### Data on K2Na3Ag3Se4 (Cm): strain normal to the plane versus biaxial strain in the (001) plane

The aim here is to find the biaxial strain in the (001) plane at which the strain normal to the plane of K2Na3Ag3Se4 (Cm) reaches −0.843 % within 0.200 %, using PBE calculations in VASP 6.6.1. Runs are available at -2, -1, +1 and +2 % and at no other settings, which means the setting in question can only be one of these.

Starting at −2 %, the calculation gives 1.496 %. It is known that a crystal that is stretched in a plane usually gets thinner across it. With the current value too high, this pointed the search toward −1 %, and the run there gave 0.741 %. Drawing a straight line through the two most recent points puts the target at roughly +1.1 %, and the run at +1 %, the nearest available setting, yields −0.750 %. This satisfies the tolerance, and the search is complete.